The task: among 10 films with (010) faces that contain selenium, find a crystal with a minimum direct gap of 0.60 eV, within 0.04 eV. Quantum ESPRESSO with PBEsol calculates one candidate after another. Earlier calculations provide the following values of the mean nearest-neighbour distance for the candidates.

| candidate | crystal structure | film | mean nearest-neighbour distance (Å) |
|---|---|---|---|
| MgZn2Se3(010) | Imm2 | 18.3 Å | 2.4387 |
| MgZn2Te2Se(010) | Imm2 | 6.4 Å | 2.5473 |
| Pb2TeSe(010) | Pmc2_1 | 15.0 Å | 2.9543 |
| Zn3SeS2(010) | Imm2 | 11.6 Å | 2.3018 |
| ZnCd2SeS2(010) | Imm2 | 18.2 Å | 2.3996 |
| Zn2Cd2TeSe3(010) | Cm | 6.3 Å | 2.4851 |
| Hg5Te4Se(010) | Cm | 4.6 Å | 2.6902 |
| Sb4Te3Se3(010) | C2/m | 8.3 Å | 2.6762 |
| Cd3SeS2(010) | Imm2 | 18.8 Å | 2.5178 |
| Pb6Te3Se2S(010) | C2/m | 13.2 Å | 2.9020 |

To choose among the candidates, the search uses what earlier results show for films with (010) faces that contain selenium, namely that a larger mean nearest-neighbour distance mostly comes with a smaller minimum direct gap.

1. The search starts with Sb4Te3Se3(010), whose minimum direct gap comes out as 0.74 eV.
2. A larger mean nearest-neighbour distance should bring the value down, so we try Hg5Te4Se(010) (2.6902 Å) and find 1.24 eV.
3. Hg5Te4Se(010) does not follow the rule of thumb: its result lies further from the target, so more than the mean nearest-neighbour distance matters. Since the value is too high, we choose Pb2TeSe(010), with a larger mean nearest-neighbour distance of 2.9543 Å. The calculation gives 0.62 eV.

The crystal thus fulfils the condition, and the search ends after three runs.